Can one of 16 crystals of space group P2/m reach a volume per atom of 22.974 Å³? A match within 0.400 Å³ counts. We test candidates one after another with PBE+D3(BJ), run in GPAW. The table below gives the mean atomic mass of each candidate, which is known in advance.

```
candidate	mean atomic mass (u)
ZrSnS4	56.36
Hf3SnS8	75.89
NbGaSe4	79.75
Zr2HfTiTe8	119.13
Bi2Te2Se	150.43
In4Te3S3	93.83
ZrSnAs2I2	102.26
CaMgCl4	34.36
ZrTiSn2Se8	84.02
Zr3TaSe8	90.53
NbPt3Se2S6	85.70
TaSnSe2S2	86.95
HfMoSe4	98.39
NbAlAs2Cl2	56.77
NbSnS4	56.64
VSbSe4	81.43
```

Among crystals of space group P2/m, a higher mean atomic mass mostly goes with a larger volume per atom, according to earlier results. The search uses this to pick the next candidate.

1. Bi2Te2Se comes first. It gives 31.755 Å³.
2. The result is above the target. We turn to a crystal with a lower mean atomic mass: VSbSe4, at 81.43 u. Its result is 22.450 Å³.
3. A linear estimate puts the ideal mean atomic mass at about 85.32 u. Among those left, NbPt3Se2S6 is nearest with 85.70 u. It gives 18.714 Å³.
4. Against expectation, NbPt3Se2S6 moved the value away from the target. The mean atomic mass is only part of the story. We keep looking. To bring the value up, we need a higher mean atomic mass. Zr2HfTiTe8 has 119.13 u and gives 27.407 Å³.
5. Fitting a straight line to the last two results gives a mean atomic mass of about 102.08 u. So ZrSnAs2I2 is next, at 102.26 u. Its result is 29.562 Å³.
6. This goes the wrong way. ZrSnAs2I2 did not follow the trend, which shows that the mean atomic mass alone does not decide. We continue. To bring the value down, we need a lower mean atomic mass. TaSnSe2S2 has 86.95 u and gives 22.767 Å³.

This crystal is the one that was sought, and the search stops.